The question here concerns ZrCr3N4 (Cmmm): what pressure brings its maximum atomic spin moment to 2.653 μB, give or take 0.004 μB? Calculations with PBE, carried out in VASP 6.6.1, provide the answer. Runs can be made at 0, 3, 6 and 9 GPa, but not at values in between or beyond these.

We begin at 0 GPa, where the calculation yields 2.679 μB.

The first run already used a setting at one end of the available range, and its value came out too high. Only settings on one side of it are therefore left to try, so the search moves on to 6 GPa, which gives 2.625 μB.

A linear estimate from the last two runs places the target at roughly 2.9 GPa, so the next run is at the nearest available setting, 3 GPa. It gives 2.654 μB.

This lies within the tolerance of the target, so the search ends here.

For reference, every run discussed so far is collected in the following table, in the order in which it was carried out.

```
pressure (GPa)  max. spin moment of an atom (μB)
0                                          2.679
6                                          2.625
3                                          2.654
```